Matching the density of MnTe (NiAs type) to a target by changing the biaxial strain in the (11-20) plane

The aim is to find the biaxial strain in the (11-20) plane at which MnTe (NiAs type) has a density of 6.775 g/cm³, to within 0.010 g/cm³. Calculations use PBEsol in VASP 6.6.1. Calculations can be done at 0, +1, +2 and +3 % only.

The first run, at 0 %, gives 7.053 g/cm³. So far the value is too high. We know that stretching a crystal usually lowers its density. The search therefore moves to +1 % and obtains 6.960 g/cm³.

Drawing a straight line through the last two results gives about +3.0 %. At +3 %, the nearest setting, the result is 6.781 g/cm³. That is close enough to 6.775 g/cm³. No further runs are needed.